Searching crystals of space group Pm for a chosen effective hole mass

This search goes through 13 crystals of space group Pm to find one with an effective hole mass of 0.713 mₑ, within 0.060 mₑ. The effective hole mass is calculated with rVV10 in the unnamed plane-wave code, one candidate at a time. Earlier calculations give the band gap of each candidate, listed in the table below.

| candidate | band gap (eV) |
|---|---|
| Mo2SeS3 | 0.79 |
| Cr3WO12 | 1.14 |
| ZnGeSn2O4 | 0.70 |
| Al4Si4Te3S | 0.91 |
| Pt2Sn2Se5S3 | 0.41 |
| Pb4Te2SeS | 0.54 |
| WMo3Se12 | 0.31 |
| Ge4SeS3 | 1.17 |
| WMo3O12 | 1.44 |
| WMo3S12 | 0.65 |
| InBiTeS2 | 0.46 |
| Ge4Sn4TeSe7 | 0.68 |
| ThSe2S | 0.97 |

Since earlier results for crystals of space group Pm show that a larger band gap mostly comes with a larger effective hole mass, the band gap gives us a hint about where to look.

The first candidate is ThSe2S, and its effective hole mass comes out as 1.438 mₑ. That is too high, so next is a crystal with a smaller band gap: Pb4Te2SeS, at 0.54 eV. It gives 0.167 mₑ. Next, we draw a straight line through the last two results. It meets the target near a band gap of 0.72 eV, so we take ZnGeSn2O4, the closest remaining candidate at 0.70 eV, and get 0.704 mₑ. That value is close enough to the target of 0.713 mₑ, and this crystal is the one the search was after. It took three runs.